### Control of the volume per atom of GaAs (zinc blende) by the strain along [110] under uniaxial stress

The task is to find the strain along [110] under uniaxial stress at which GaAs (zinc blende) has a volume per atom of 23.26 Å³, within 0.01 Å³, using PBE+D3(BJ) in GPAW. Calculations are available only at the following settings: -0.8, 0, +0.8 and +1.6 %.

The search begins at 0 %, with a result of 23.17 Å³. It is known that stretching a crystal usually gives it more volume. As the value is too low, the search moves to +1.6 % and obtains 23.36 Å³. A straight line through the last two runs reaches the target at about +0.76 %. The nearest available setting, +0.8 %, gives 23.27 Å³. The result meets the target of 23.26 Å³ within the tolerance, so no further run is needed. The search took three runs.